**Finding the share of Mg replaced by Zn that gives MgO (rock salt) a chosen band gap**

What share of Mg replaced by Zn brings the band gap of MgO (rock salt) to 4.0 eV? We accept anything within 0.2 eV and find it with PBE0@PBE calculations in GPAW 26.7.0. The geometry of each crystal comes from an earlier relaxation with PBE. Keep in mind that runs are possible only at 0, 25, 50, 75 and 100 %, and at no other setting.

First we try 100 %. The result is 3.2 eV. Since the first run sat at one end of the range and its value was already too low, there is only one direction left to go. So we move to 75 %, which gives 3.5 eV.

A straight line through the last two runs reaches the target at about 33 %. The nearest setting we can use is 25 %, and it gives 4.7 eV. A straight line through the two most recent points crosses the target at about 54 %. Running at the nearest setting, 50 %, gives 4.0 eV. This is close enough to 4.0 eV, and we can stop after four runs.